**Identifying a crystal among crystals that contain tin with a required maximum zone-centre phonon frequency without LO shift**

Which of 14 crystals that contain tin has a maximum zone-centre phonon frequency without LO shift of 540.63 cm⁻¹, within 20.00 cm⁻¹? The maximum zone-centre phonon frequency without LO shift is calculated for one candidate at a time with MACE-MPA-0+D3(BJ) in MACE. For all candidates, the mean atomic mass is available in advance, as follows.

| candidate | mean atomic mass (u) |
|---|---|
| SnSiO4 (Cc) | 35.13 |
| SrTi2SnO6 (P4/mmm) | 39.81 |
| Ti2SnPb3O9 (Cm) | 65.34 |
| Ba3Ti2SnO9 (Amm2) | 51.36 |
| ZnSnO2 (P2_1/m) | 54.02 |
| Sc2ZnSnO6 (P-6m2) | 37.00 |
| SnSiO4 (P6_3mc) | 35.13 |
| TiSnSe2S2 (P3m1) | 64.77 |
| ZrSnPb2O6 (Amm2) | 72.03 |
| Si3SnO8 (C2) | 27.58 |
| Ca2TiSnO6 (Fm-3m) | 34.27 |
| Sc2CdSnO6 (P-6m2) | 41.70 |
| Si3SnO8 (P3m1) | 27.58 |
| Mg4TiSnO8 (P2/m) | 27.98 |

For crystals that contain tin, previous results indicate that the maximum zone-centre phonon frequency without LO shift is mostly lower where the mean atomic mass is higher. The choice of candidates is guided accordingly. The search starts with Mg4TiSnO8, and the result is 700.98 cm⁻¹. Since the value exceeds the target, the next candidate has a higher mean atomic mass. This is Sc2ZnSnO6 (37.00 u), which yields 653.43 cm⁻¹. Drawing a straight line through the last two points gives a mean atomic mass of approximately 58.40 u. Among the candidates not yet calculated, ZnSnO2 (54.02 u) is nearest, and it gives 545.40 cm⁻¹. This is the crystal that was sought, and the search ends here.